## Picking a crystal from crystals that contain selenium by its band gap

This page records a search among 12 crystals that contain selenium for a band gap of 0.322 eV (tolerance 0.080 eV). Calculations were done one by one with PBE in the unnamed plane-wave code.

The table below gives the formation energy of each candidate, taken from earlier calculations.

| candidate | formation energy (eV/atom) |
|---|---|
| AlGaIn2SeS5 (P1) | -0.62 |
| Rb5CuSe3 (P-62m) | -0.83 |
| Cd5Te4Se (R3m) | -0.48 |
| Zn2Hg3Te3Se2 (R3m) | -0.30 |
| Ba3SrH6Se12N2 (P-6) | -0.48 |
| GaAuGeSe4 (I-4) | -0.32 |
| Si3Se2O4 (C2) | -1.85 |
| LaScTa2Se8 (Cm) | -1.01 |
| FeHSe2 (P-1) | -0.04 |
| Mg6Te2SeS3 (P31m) | -1.18 |
| Cd3Hg3Se5S (P3m1) | -0.41 |
| Sn4Te2SeS (P2/m) | -0.34 |

In earlier results for crystals that contain selenium, the band gap is mostly smaller when the formation energy is higher. This trend guides the choice.

I started with Sn4Te2SeS, which gives 0.000 eV. To bring the value up I chose Cd5Te4Se, with a lower formation energy (-0.48 eV/atom). It gives 0.341 eV. This crystal fits the target within the tolerance, and I stopped the search after two runs.